The question considered here is which biaxial strain in the (0001) plane gives Bi2TeI (R-3m) a mean nearest-neighbour distance of 3.086 Å, to within 0.001 Å. It is answered with PET-MAD-S 1.6+D3(BJ) calculations carried out in UPET. The set of settings at which calculations were possible is limited to -3.6, -2.4, -1.2 and 0 %.

At 0 %, the initial run yields 3.094 Å. The search has so far produced a value that is too high. As stretching a crystal usually moves its atoms apart, the next run is made at -2.4 %, which returns 3.078 Å. The last two results, joined by a straight line, indicate a setting of about -1.2 %. The next run uses the closest available value, -1.2 %, and gives 3.086 Å. This lies within the tolerance around the target of 3.086 Å, and the search ends after three runs.